BiSb5Te6Se3 (single layer): which strain along a shortest lattice vector under uniaxial stress gives an ionisation energy of 5.051 eV, to within 0.005 eV? Calculations with PBEsol in GPAW should answer this. The available settings are -1.5, 0, +0.75 and +1.5 %. No runs are possible between or beyond them.

Run 1, at −1.5 %, gives 4.951 eV.

A value below the target at the end of the range leaves only one direction open. The run with 0 % comes next and gives 5.021 eV.

Drawing a straight line through the last two points puts the target near +0.64 %. The closest setting on offer is +0.75 %. Result: 5.037 eV.

A straight line through the last two runs reaches the target at about +1.41 %. Nearest available setting is +1.5 %, which gives 5.054 eV.

This is close enough to 5.051 eV, so the search ends here, after four runs.